Which of these 11 crystals of space group R3m reaches a maximum zone-centre phonon frequency without LO shift of 182 cm⁻¹, to within 20 cm⁻¹? To find out, we run SevenNet-0+D3(BJ) calculations in SevenNet 0.13.0, one crystal after another.

The table below lists the volume per atom of each candidate, taken from earlier calculations.

```
candidate,volume per atom (Å³)
AlGa4As5,22.9
Zn2PI,25.7
AlGa4N5,11.3
InSe,29.8
SiPbAs2,26.8
YAlO3,12.6
InSbTe2S,27.8
AlGaIn2Sb4,32.0
AlGa4P5,20.2
MnCdTe2,32.4
Al2SeS,22.7
```

The search draws on a trend seen in earlier results for crystals of space group R3m: a larger volume per atom mostly comes with a lower maximum zone-centre phonon frequency without LO shift.

1. The first candidate is Al2SeS, and its maximum zone-centre phonon frequency without LO shift comes out at 486 cm⁻¹.
2. That is too high, so we move to a crystal with a larger volume per atom: MnCdTe2, at 32.4 Å³. It gives 183 cm⁻¹.

This is the crystal we were looking for, and the search ends here.